Screening crystals of space group Cm for a target band gap

Which of 13 crystals of space group Cm has a band gap of 2.853 eV, to within 0.100 eV? To answer this, the band gap is calculated candidate by candidate with PW91, using Quantum ESPRESSO. The structures used here were not relaxed in the present calculations but had previously been relaxed with PBE.

The candidates are listed below together with their mean atomic mass, which is known beforehand.

```
candidate,mean atomic mass (u)
Cd6Te5S,112
Zr2HfTiO8,45
Y3Sc2InN6,46
AlGaO3,29
Ga3InBiSb2P,101
Sc2Sn2Te5,107
Zn5Cd5Se8S2,79
Sc2Ge2Te5,97
Zn6Te5S,89
YSc2In3N6,51
Sc2AlIn3N6,45
Mg6Te5S,68
Hg6Te5S,156
```

Since earlier results for crystals of space group Cm show a smaller band gap mostly accompanying a higher mean atomic mass, this relation serves as a guide in the search. The first candidate is AlGaO3, for which the band gap comes out as 3.026 eV. The result is above the target, so we continue with Zr2HfTiO8, a candidate with a higher mean atomic mass (45 u), and obtain 2.857 eV. That agrees with the target of 2.853 eV closely enough, so this is the crystal in question, and the search stops.